Finding the shear strain between [1-100] and [0001] that gives TaB2 (P6/mmm) a chosen mean nearest-neighbour distance

What shear strain between [1-100] and [0001] gives TaB2 (P6/mmm) a mean nearest-neighbour distance of 1.9884 Å, within 0.0020 Å? r2SCAN calculations in the unnamed plane-wave code provide the answer. The choice is limited to 0, +1.8, +3.6 and +5.4 %, since runs are possible only there.

The search starts at 0 %, which gives 1.9998 Å. At the first setting, which lies at one end of those available, the value is too high. It follows that the next candidate is +3.6 %. This run gives 1.9847 Å. With the target bracketed by 0 % and +3.6 %, the next run, at +1.8 %, gives 1.9924 Å. The target of 1.9884 Å falls between the results for the adjacent settings +1.8 % and +3.6 %, and neither is within the tolerance. Interpolation gives about +2.7 %. Of the settings available, +3.6 % is closest, with 1.9847 Å.